We searched 13 films that contain vanadium for one with an ionisation energy of 4.525 eV, to within 0.100 eV. Candidates were calculated one after the other with r2SCAN in VASP 6.6.1.

From earlier calculations, the mean nearest-neighbour distance of each candidate is known. We list these values here.

| candidate | crystal structure | film | mean nearest-neighbour distance (Å) |
|---|---|---|---|
| BiVO4(001) | I4_1/a | 5.8 Å | 1.816 |
| V2CdO6(010) | C2/m | 5.4 Å | 1.744 |
| VCoSi(110) | half-Heusler | 11.4 Å | 2.277 |
| NbVBi2O8(100) | I-4m2 | 11.1 Å | 1.870 |
| TaVO5(010) | P2_1/m | 5.6 Å | 1.772 |
| MgV2O6(010) | C2/m | 6.9 Å | 1.718 |
| V2O5(010) | Pmmn | 5.8 Å | 1.701 |
| NbVO4(100) | P-42_1m | 4.7 Å | 1.863 |
| VGe2Sb(11-20) | R3m | 3.6 Å | 2.407 |
| LaVO4(110) | I4_1/amd | 10.5 Å | 1.833 |
| V2SiS2N2(11-20) | P-6m2 | 7.5 Å | 1.966 |
| V2Zn2O7(110) | C2/m | 15.1 Å | 1.768 |
| NbVO5(010) | Cm | 5.6 Å | 1.741 |

In earlier results for films that contain vanadium, the mean nearest-neighbour distance and the ionisation energy mostly move in opposite directions, so that a larger mean nearest-neighbour distance goes with a lower ionisation energy. We use this to pick candidates.

The search begins with NbVO5(010). Its ionisation energy is 6.838 eV. This is too high, so the next candidate should have a larger mean nearest-neighbour distance. We chose VCoSi(110), with a mean nearest-neighbour distance of 2.277 Å, which gives 4.476 eV. This crystal is the one we were looking for, and the search ends here.